This section describes a search for the share of Ir replaced by Co at which the calculated lattice parameter b of InFe3Ir4 (Pmmm) equals 4.165 Å within 0.009 Å. All runs used PBEsol as implemented in the unnamed code. Runs are available at 0, 25, 50, 75 and 100 % and at no other settings.

At 100 %, the calculated value is 4.067 Å. An undershoot at the very first run, which used the outermost setting, leaves a single direction open. Moving one step in that direction, to 75 %, gives 4.148 Å. The previous step fell short of the target while moving the right way. The next setting, 50 %, gives 4.171 Å. With the target of 4.165 Å now matched within the tolerance, the search ends after three runs.